For CuAu (P4/mmm), we search for the pressure that gives a density of 15.68 g/cm³ within 0.08 g/cm³. The runs use r2SCAN in VASP 6.6.1. Calculations are available only at 0, 5, 10 and 20 GPa.

The first run, at 0 GPa, gives 14.86 g/cm³. The current result is too low. It is known that pressure raises the density. The search therefore moves to 5 GPa, which gives 15.30 g/cm³.

A straight line through the last two runs reaches the target at about 9.3 GPa. The nearest available setting is 10 GPa. It gives 15.69 g/cm³. The tolerance is met, and the search ends here.